**Which of the films that contain mercury has the wanted ionisation energy**

Find which of 10 films that contain mercury has an ionisation energy within 0.03 eV of 5.72 eV. Each candidate is calculated in turn, using r2SCAN in the unnamed plane-wave code. Earlier calculations give the mean nearest-neighbour distance of each candidate, listed below.

| candidate | crystal structure | film | mean nearest-neighbour distance (Å) |
|---|---|---|---|
| ZnCd2Hg3Te3S3(010) | Cm | 13.0 Å | 2.517 |
| ZnHg2TeS2(100) | Imm2 | 4.3 Å | 2.389 |
| CdHg2Te2Se(11-20) | P3m1 | 9.2 Å | 2.702 |
| Zn2CdHg3Se3S3(10-10) | P31m | 18.5 Å | 2.431 |
| Zn3Hg2S5(11-20) | R3m | 3.9 Å | 2.302 |
| Mg2Hg2SeS3(11-20) | R3m | 10.5 Å | 2.455 |
| Zn2CdHg2Te5(010) | Imm2 | 6.7 Å | 2.706 |
| HgGeS(11-20) | P3m1 | 5.3 Å | 2.512 |
| MgCdHg3S5(100) | Imm2 | 4.1 Å | 2.443 |
| Cd3Hg2SeS4(100) | I-4m2 | 4.2 Å | 2.479 |

Among films that contain mercury, a larger mean nearest-neighbour distance has mostly gone with a lower ionisation energy in earlier results, and we use this to choose.

Starting with Zn3Hg2S5(11-20), the calculated ionisation energy is 6.07 eV.

Since the value exceeds the target, we choose a larger mean nearest-neighbour distance: Mg2Hg2SeS3(11-20) (2.455 Å), which gives 6.09 eV.

Contrary to the rule of thumb, Mg2Hg2SeS3(11-20) took the result further from the target. The mean nearest-neighbour distance alone does not decide the matter, and we go on. Since the value exceeds the target, we choose a larger mean nearest-neighbour distance: CdHg2Te2Se(11-20) (2.702 Å), which gives 5.37 eV.

Below target, so the next candidate has a smaller mean nearest-neighbour distance. This is HgGeS(11-20), at 2.512 Å, giving 5.56 eV.

The value is too low. Moving to a smaller mean nearest-neighbour distance, Cd3Hg2SeS4(100) (2.479 Å) gives 5.73 eV.

That is close enough to the target, so this crystal is the answer.